### Searching crystals of space group I4mm for a given formation energy

Here the aim is to find, among 11 crystals of space group I4mm, one with a formation energy of -1.520 eV/atom, within 0.100 eV/atom. The calculations use MACE-MPA-0 in MACE 0.3.16 and cover one candidate at a time.

Earlier calculations give the mean nearest-neighbour distance for every candidate. They are listed below.

| candidate | mean nearest-neighbour distance (Å) |
|---|---|
| MnFePd | 2.62 |
| SrZr2PbO6 | 2.18 |
| Zr3HfSi4S4 | 2.61 |
| BaPb3O4 | 2.37 |
| MnFeNi | 2.51 |
| MnFePt | 2.64 |
| HfCrAlN3 | 2.04 |
| SrPd2SbAs | 2.77 |
| CaRuPbO4 | 2.10 |
| LaMgScO4 | 1.98 |
| Ta3MoSi4Ge4 | 2.69 |

Among crystals of space group I4mm, the mean nearest-neighbour distance and the formation energy mostly rise together. So a larger mean nearest-neighbour distance points to a higher formation energy. This guides the next choice.

The first calculation is for CaRuPbO4. Its formation energy is -1.645 eV/atom. This falls short of the target. The next crystal, SrZr2PbO6, has a larger mean nearest-neighbour distance of 2.18 Å. Its result is -2.970 eV/atom. The result for SrZr2PbO6 moved away from the target. This goes against the rule of thumb. So the mean nearest-neighbour distance is not all that counts. The search goes on. Since the value is too low, we move to a crystal with a larger mean nearest-neighbour distance, namely MnFeNi at 2.51 Å. Its result is 0.023 eV/atom. On a straight line through the last two points, the target lies at a mean nearest-neighbour distance of about 2.34 Å. BaPb3O4, with 2.37 Å, is nearest among those left. Its result is -1.582 eV/atom. That matches the target. No further crystal needs to be checked.